# Finding a crystal with a given minimum direct gap among crystals with the spinel structure that contain oxygen

Among 8 crystals with the spinel structure that contain oxygen, one with a minimum direct gap of 6.1 eV, within 0.2 eV, was to be found. Candidates were calculated one at a time with HSE06@PBE in GPAW 26.7.0. The crystal structures had been relaxed with r2SCAN before these calculations were made. For each candidate, the mean atomic mass, which was known beforehand, is given in the following table.

| candidate | mean atomic mass (u) |
|---|---|
| In2CdO4 | 58.0 |
| Na2MoO4 | 29.4 |
| Mg2SiO4 | 20.1 |
| ZnRh2O4 | 47.9 |
| CdRh2O4 | 54.6 |
| CdAl2O4 | 32.9 |
| Ga2CdO4 | 45.1 |
| MgRh2O4 | 42.0 |

For crystals with the spinel structure that contain oxygen, a higher mean atomic mass has been found in earlier results to go mostly with a smaller minimum direct gap. The choice was guided by this. The first candidate taken was Mg2SiO4, and its minimum direct gap came out as 7.1 eV. The result exceeded the target, and Na2MoO4, whose mean atomic mass was 29.4 u, was chosen for its higher mean atomic mass. It gave 6.4 eV. A straight line through the last two results puts the target at a mean atomic mass of about 33.4 u. Of the candidates left, CdAl2O4 comes nearest (32.9 u), and it gave 4.4 eV. Based on the runs so far and the rule that guided them, a mean atomic mass between 29.4 u and 32.9 u would be required. None of the remaining candidates lies in that interval, so the search has been ended. Na2MoO4 came closest, at 6.4 eV.